# Finding the biaxial strain in the (001) plane at which Ba2HfTiO6 (Pmm2) reaches a target in-plane stress

To find the biaxial strain in the (001) plane that brings the in-plane stress of Ba2HfTiO6 (Pmm2) to -7.13 GPa (tolerance 0.70 GPa), we ran a series of PBEsol calculations in the unnamed plane-wave code. Within this study, runs can be made at -2, -1, +1 and +2 % and at no other setting.

Our initial setting of -1 % gives -3.70 GPa. At this stage the result was too high. It is known that more stretching needs more tensile stress, so -2 % was chosen next, giving -7.56 GPa. The result agrees with the target of -7.13 GPa within the tolerance, so the search stopped here.